# A crystal of the required effective hole mass among crystals of four elements

We searched among 13 crystals of four elements for one with an effective hole mass of 0.493 mₑ, within 0.070 mₑ, calculating the effective hole mass of one candidate at a time with PBE in VASP. Before the search, we gathered the band gap of each candidate from earlier calculations:

```
candidate           band gap (eV)
Ga2Tl2Te3Se (Cmcm)            0.6
Na2AuBr2Cl (P3m1)             1.2
KLuSn2O6 (Amm2)               1.0
Ga6SbAs2P3 (C2)               0.5
Be3Cd3Se2S4 (P3m1)            1.0
SrLuGaO4 (I4mm)               3.5
Al3InSb2As2 (Cmm2)            0.4
SrZr2PbO6 (I-42m)             3.4
Mg5Te2SeS2 (I-4m2)            1.9
HfAl2PbO6 (R32)               2.4
BaSrAs4O12 (P2/m)             3.1
Sr3CaPtO6 (R-3c)              2.3
Ga2Tl2Te3Se (Pma2)            0.5
```

Earlier data on crystals of four elements showed a larger band gap mostly paired with a larger effective hole mass. The next candidate was chosen with this in mind.

We began with SrZr2PbO6 and obtained 1.918 mₑ. The last value exceeded the target, so Na2AuBr2Cl, with its smaller band gap of 1.2 eV, was calculated next, giving 1.321 mₑ. Being too high, the result led to the choice of Ga6SbAs2P3, a crystal with a smaller band gap of 0.5 eV, which yielded 0.098 mₑ. A straight line through the last two results put the target at a band gap of about 0.7 eV. Of the remaining candidates, Ga2Tl2Te3Se (Cmcm) came nearest, at 0.6 eV, and gave 0.537 mₑ. With the value inside the tolerance around the target of 0.493 mₑ, this crystal was the answer, found after four runs.